# Biaxial strain in the (001) plane needed for a given density in Al3Cu3Ru4 (C2/m)

Target for Al3Cu3Ru4 (C2/m): density of 8.67 g/cm³, tolerance 0.01 g/cm³. The setting varied is biaxial strain in the (001) plane. Calculations use PBEsol in VASP. Only -1.5, 0, +1.5 and +3 % are open for calculation.

First run at 0 % gives 8.75 g/cm³. As stretching a crystal usually lowers its density, a value that is too high calls for a step toward +1.5 %. That run gives 8.67 g/cm³. That meets the target of 8.67 g/cm³ within tolerance. Search closed after two runs.